For W2Se3S (P3m1), we look for the strain along [1-100] under uniaxial stress that brings the transverse strain to 0.07 %, to within 0.01 %, using GFN1-xTB calculations in tblite. The available settings are limited to -1, -0.5, +0.5 and +1 %.

The first run, at +1 %, gives -0.13 %. The value so far is too low. Since a crystal that is stretched in one direction usually shrinks across it, the next run uses +0.5 %, which gives -0.07 %.

The last two runs, joined by a straight line, suggest about -0.67 %. At -0.5 %, the nearest setting on offer, the result is 0.06 %. This is close enough to 0.07 %, and the search ends.

The table that follows gathers the runs described above, listed in the order they were made.

| strain (%) | transverse strain (%) |
|---|---|
| 1 | -0.13 |
| 0.5 | -0.07 |
| -0.5 | 0.06 |